# Share of Se replaced by Te as a control parameter for the density of AlCuSeS (P-4)

This section determines the share of Se replaced by Te at which the density of AlCuSeS (P-4) equals 4.438 g/cm³ to within 0.020 g/cm³, using PET-MAD-S 1.6+D3(BJ) calculations in UPET. The set of settings at which runs are possible is limited to 0, 25, 50, 75 and 100 %.

Starting at 100 %, the calculation returns 4.687 g/cm³.
The search began at an extreme of the available settings. The value obtained there was too high, which leaves only settings on one side. Of these, 75 % is taken next and gives 4.599 g/cm³.
The straight line through the two most recent results meets the target at roughly 29 %. At 25 %, the nearest setting that can be used, the calculation gives 4.393 g/cm³.
With the target between the values obtained at 25 % and 75 %, the next calculation is made at 50 %, yielding 4.503 g/cm³.
The available settings do not include one that reaches 4.438 g/cm³ within the tolerance. The results for the neighbouring settings 25 % and 50 % lie on either side of it, with 25 % the closer at 4.393 g/cm³. Linear interpolation between these results gives about 35 %.